Crystals of space group Immm: selection by volume per atom

Which of 13 crystals of space group Immm has a volume per atom of 8.36 Å³ within 0.50 Å³? Candidates calculated in turn with LDA using VASP.

Mean atomic mass is available for every candidate:

```
candidate  mean atomic mass (u)
ZrTi2C3                    37.2
NbMo3                      95.2
Sc3In2N5                   43.5
Ti2NbWO8                   41.7
Bi4Te3S3                  131.5
CoNi2O3                    37.4
Sc3CoC4                    30.2
Ga4Te3S3                   75.8
Nb2PtSi2                   87.4
Li2CuO2                    21.9
GaO                        42.9
Hf3SiO8                    57.6
Si3GeO8                    23.7
```

Among crystals of space group Immm, those with a higher mean atomic mass have mostly had a larger volume per atom in earlier results, so the search uses mean atomic mass as a guide. Began with Ti2NbWO8, which gives 10.75 Å³. Above target. The next candidate, Si3GeO8, has a lower mean atomic mass of 23.7 u and returns 8.08 Å³. That meets the target of 8.36 Å³, so this crystal is the one looked for. Stopped after two runs.